We search 10 crystals that contain ruthenium for one whose elastic constant C12 equals 107.32 GPa within 5.00 GPa. Each candidate requires a calculation with PET-OMAD-S, carried out in UPET.

Values of the formation energy from earlier calculations are available for all candidates and are listed below.

| candidate | formation energy (eV/atom) |
|---|---|
| HfInIrRu (F-43m) | -0.58 |
| TiNb2Ru3 (P4/mmm) | -0.37 |
| BaRu2As2 (I4/mmm) | -0.66 |
| RuWSi2 (Heusler) | -0.27 |
| LaRu2P2 (I4/mmm) | -1.08 |
| AlRu (NiAs type) | -0.36 |
| LaRu3SiSb (P-6m2) | -0.41 |
| LiZn2Ru (Heusler) | -0.09 |
| CuAg3Ru4 (R-3m) | 0.52 |
| Sc4ZnGa2Ru (R-3m) | -0.59 |

In earlier results for crystals that contain ruthenium, the formation energy and the elastic constant C12 mostly rise together: a higher formation energy goes with a higher elastic constant C12. This is used to select the next candidate. For CuAg3Ru4, taken first, the result is 216.24 GPa. Too high. We move to a lower formation energy and take LaRu3SiSb, whose formation energy is -0.41 eV/atom. The result is 109.25 GPa. This crystal is therefore the one that was sought, and the search ends here.